**Search over biaxial strain in the (001) plane for the maximum atomic spin moment of ZrCrN2 (P4/mmm)**

The aim was a maximum atomic spin moment of 2.835 μB for ZrCrN2 (P4/mmm), with a tolerance of 0.008 μB, reached by varying the biaxial strain in the (001) plane. All runs were done in VASP at the PBE level. Runs were available for 0, +0.75, +1.5 and +2.25 %, and only for these.

At +1.5 %, the starting point, the result was 2.858 μB. A second run was made at 0 %, because the value was too high and one run did not show the direction. This run gave 2.788 μB. A linear estimate from the last two runs put the target at about +1.01 %. The run was made at +0.75 %, the closest setting available, and gave 2.819 μB. No setting met the tolerance. The target of 2.835 μB lay between the results for the neighbouring settings +0.75 % and +1.5 %, but neither was close enough. The closest was +0.75 %, with 2.819 μB, and a straight line between the two results reached the target at about +1.06 %.